Our target is a lattice parameter c of 12.3141 Å for HfSn2Pb3O9 (P4/mmm), with a tolerance of 0.0100 Å. The quantity to vary is the pressure. Calculations are done with SevenNet-0 in SevenNet. Runs are possible only at the settings 0, 2.5, 5 and 10 GPa.

Start with a run at 0 GPa. This gives 12.3799 Å. The value so far is too high. We know that pressure usually shortens the lattice parameters. This tells us which side to search. The next setting is 2.5 GPa, and it gives 12.3166 Å. This lies within the tolerance, so we are done.